For Ga2In2SbAs2P (C2), we search for the pressure that gives a volume per atom of 26.213 Å³ within 0.100 Å³. The runs use PBE in VASP. Calculations are available only at 0, 2, 4 and 6 GPa.

Run one uses 6 GPa and gives 24.805 Å³.

So far the value is too low. The next setting is 2 GPa, chosen because pressure lowers the volume per atom. It gives 26.251 Å³. This is within the tolerance of the target, so the search stops.